This example asks at which strain along [001] under uniaxial stress the density of WAs2 (Cmc2_1) equals 10.815 g/cm³, to within 0.006 g/cm³. We answer it by calculations in UPET with PET-MAD-S 1.6. Calculations are available only at the following settings: -1.5, -1, -0.5 and 0 %.

The search begins at 0 %, where the result is 10.735 g/cm³. The value so far is too low. Since stretching a crystal usually lowers its density, the next setting should lie on the side this indicates, so we try -0.5 %. It gives 10.770 g/cm³. A linear estimate from the last two runs puts the target at about -1.14 %. The nearest setting we can use is -1 %, and it gives 10.799 g/cm³. A straight line through the last two runs reaches the target at about -1.28 %. The nearest available setting is -1.5 %, which gives 10.828 g/cm³. Since -1.5 % and -1 % are adjacent settings and their results bracket 10.815 g/cm³ without either being close enough, no setting satisfies the target. The best we can do is -1.5 %, which gives 10.828 g/cm³. A straight line through the two results crosses the target near -1.28 %.